Using the pressure to bring the mean nearest-neighbour distance of Pt2SiGe (P4/mmm) to a wanted value

Suppose we need Pt2SiGe (P4/mmm) with a mean nearest-neighbour distance of 2.6440 Å, within 0.0020 Å. Which pressure achieves this? Calculations with PBE in VASP will tell. Calculations are available only at the following settings: 0, 2, 4 and 8 GPa.

At 2 GPa, the first result is 2.6537 Å.

Physics tells us that pressure usually brings the atoms closer together. With the current value too high, the search moves to 4 GPa, which gives 2.6442 Å. That value lies close enough to the target of 2.6440 Å, and the search stops after two runs.